### Finding the share of B replaced by N that gives Hf2BO (R-3m) a target lattice parameter a

We ask at which share of B replaced by N the lattice parameter a of Hf2BO (R-3m) reaches 3.2192 Å, within 0.0060 Å. We answer this with MACE-MPA-0 calculations in MACE 0.3.16. Calculations are available only at 0, 25, 50 and 75 %.

We begin with 50 %, which gives 3.2568 Å. This is above the target. We probe a second setting, 25 %, to find the trend. The result is 3.3058 Å. A linear estimate places the target near 69 %. The closest available setting is 75 %. The run gives 3.2179 Å. The result 3.2179 Å at 75 % lies within the tolerance. The search ends after three runs.